We have 16 films that contain nitrogen. We look for one with an ionisation energy of 6.7 eV, within 0.1 eV. Each candidate is calculated separately with PBEsol, using GPAW. Earlier calculations give the band gap of each candidate. They are listed below.

| candidate | crystal structure | film | band gap (eV) |
|---|---|---|---|
| Cd3Ge5Pb2N10(11-20) | – | 8 Å, Pb at the surface | 0.519 |
| ZrSiN2F2(010) | Fdd2 | 7.4 Å | 2.707 |
| Sc2AlIn3N6(010) | C2/m | 9.6 Å | 0.395 |
| ScInN2(11-20) | R-3m | 9.8 Å | 0.464 |
| Sc2Al3InN6(10-10) | P31m | 9.8 Å | 2.109 |
| Si15P2N18(0001) | – | 7 Å, P at the surface | 1.484 |
| Ga2AsN(11-20) | P3m1 | 7.1 Å | 0.633 |
| BN(11-20) | wurtzite | 12.7 Å | 3.970 |
| In2AsN(11-20) | R3m | 5.8 Å | 0.250 |
| MgSiN2(100) | Pna2_1 | 7.9 Å | 2.233 |
| Ge2N2O(110) | Cmc2_1 | 4.9 Å | 1.936 |
| CdCN2(110) | I-42d | 13.8 Å | 2.133 |
| Sc2GaN3(10-10) | P-3m1 | 10.8 Å | 1.062 |
| InAlN2(110) | I-42d | 6.6 Å | 0.998 |
| ZnCdNCl(11-20) | R3m | 3.5 Å | 1.676 |
| TaNO(110) | C2/m | 11.1 Å | 2.129 |

To choose, we look at earlier results for films that contain nitrogen. There, a higher ionisation energy mostly goes with a larger band gap. For MgSiN2(100), the first candidate, we get 4.9 eV. The value falls short of the target. Next is BN(11-20), with a larger band gap, namely 3.970 eV. The calculation gives 6.6 eV. The search ends here, since this crystal is the one we looked for.